Looking through crystals that contain phosphorus for the right isotopically pure lattice thermal conductivity at 300 K

My goal was to find, among 13 crystals that contain phosphorus, one whose isotopically pure lattice thermal conductivity at 300 K comes to 220.7 W/(m K) within 3.0 W/(m K). I ran PET-OMat-S calculations in UPET for one candidate at a time.

I already had the transverse speed of sound of every candidate from previous calculations, listed below.

```
candidate          transverse speed of sound (km/s)
Al2In2BiP3 (Amm2)                              2.53
Al4As3P (R3m)                                  3.52
Al4SbAs2P (R3m)                                3.21
Ga6SbP5 (P3m1)                                 3.07
In3AsP2 (I-4m2)                                2.45
Ca2PBr (R-3m)                                  2.68
Ga3SbP2 (I-4m2)                                2.86
GaIn4As2P3 (Imm2)                              2.52
B2SbP (P-4m2)                                  4.54
AlGaBP3 (P3m1)                                 4.29
Al6P5N (P31m)                                  4.52
AlP (zinc blende)                              4.54
In2AsP (P3m1)                                  2.36
```

The choice was guided by earlier results on crystals that contain phosphorus: those with a higher transverse speed of sound mostly also have a higher isotopically pure lattice thermal conductivity at 300 K. For Al4As3P, my first calculation, I got 47.8 W/(m K). As the last result was too low, the search moved to a higher transverse speed of sound and took B2SbP (4.54 km/s), giving 222.7 W/(m K). That makes this the crystal I was after, matching 220.7 W/(m K) closely enough.